Calculations with PBEsol in the unnamed code are used to find the biaxial strain in the (010) plane at which SrCu2N2 (P2/m) has a density of 5.86 g/cm³. A deviation of up to 0.01 g/cm³ is accepted. A run can be set up at -1.5, -0.75, 0, +0.75 and +1.5 %, but not at any other setting.

The first run, at 0 %, gives 5.93 g/cm³.

So far the result is too high. It is known that stretching a crystal usually lowers its density. This points to +0.75 % as the next setting, which gives 5.86 g/cm³.

This result is close enough to the target, so no further run is needed.